Density of AlGa3As2N2 (Cmm2) versus biaxial strain in the (001) plane: search for a target value

Runs with PBEsol in VASP determine at which biaxial strain in the (001) plane the density of AlGa3As2N2 (Cmm2) comes to 5.39 g/cm³, within 0.01 g/cm³. Results can be obtained for -2, -1, 0, +1 and +2 %, but not for intermediate or other settings.

The run at 0 % comes first and gives 5.30 g/cm³. The result so far is too low. The search continues on the side indicated by the fact that stretching a crystal usually lowers its density, with −1 % giving 5.34 g/cm³. A straight line through the two latest results meets the target near −2.2 %, so −2 % is run next. It gives 5.39 g/cm³. The result meets the target of 5.39 g/cm³ within tolerance, so the search stops here, after three runs.